# Finding a crystal of chosen ionisation energy among films that contain gallium

This brief searches 9 films that contain gallium for an ionisation energy of 5.513 eV within 0.070 eV. Candidates are calculated one by one with LDA in SIESTA 5.4.2. Before the calculations, the structures were relaxed using PBEsol. Earlier calculations give the following band gap for each candidate.

```
candidate	crystal structure	film	band gap (eV)
ScGaN2(11-20)	R3m	5.0 Å	1.164
Ga3In2P5(11-20)	R3m	7.9 Å	1.204
GaN(10-10)	wurtzite	5.5 Å	2.026
NbGaO4(100)	C2/m	17.9 Å	3.210
Ga3AlN4(010)	Cm	4.7 Å	1.490
LiGaGe(11-20)	P6_3mc	4.2 Å	0.209
AlGa2In2P5(11-20)	R3m	4.0 Å	1.867
Ga2InP3(100)	I-4m2	3.9 Å	1.572
AlGa2N3(11-20)	P3m1	9.5 Å	1.962
```

Earlier results suggest that, within films that contain gallium, the ionisation energy is mostly higher where the band gap is larger. This informs the next choice.

Starting with AlGa2N3(11-20), the calculated ionisation energy is 5.951 eV. Too high, so the search moves to a smaller band gap and takes Ga2InP3(100), with 1.572 eV. The result is 5.347 eV. The straight line through the two latest results meets the target at a band gap near 1.679 eV. The next candidate, AlGa2In2P5(11-20) (1.867 eV), returns 5.620 eV. Search closed without a match. On the results so far and the rule guiding the search, the wanted crystal should have a band gap between 1.572 eV and 1.867 eV, but none of the untried candidates falls within that range. The nearest result was that of AlGa2In2P5(11-20), at 5.620 eV.